Using PET-OMAD-S in UPET, we calculate the longitudinal speed of sound of one candidate after another from 13 crystals that contain gallium until one comes within 0.08 km/s of 4.37 km/s. The following table shows the volume per atom of the candidates, as found in earlier calculations.

| candidate | volume per atom (Å³) |
|---|---|
| GaCuS2 (I-42d) | 18.27 |
| ScGaCu2 (Heusler) | 14.18 |
| Ga2InCu3O6 (C2/m) | 11.76 |
| GaInP2 (R3m) | 22.75 |
| Al3Ga2BSb6 (P3m1) | 26.97 |
| MgGa2GeN4 (I-4) | 11.55 |
| Ga2CuAgSe4 (P1) | 23.10 |
| Al3GaSb3P (Pm) | 26.50 |
| Ga3As2P (I-4m2) | 21.80 |
| Al3GaSb4 (I-42m) | 28.99 |
| GaIn2Te3 (P-3m1) | 27.50 |
| Ga4SbAs3 (I-42m) | 24.06 |
| Al2GaIn2Sb4As (C2) | 29.73 |

For crystals that contain gallium, previous results indicate that the longitudinal speed of sound is mostly lower where the volume per atom is larger. The search makes use of this when choosing the next crystal.

For the first candidate, GaInP2, the longitudinal speed of sound comes out at 5.06 km/s. As the result lies above the target, the next choice is Al3Ga2BSb6, with a larger volume per atom of 26.97 Å³. It gives 4.32 km/s. That matches the target, 4.37 km/s, and the search ends here.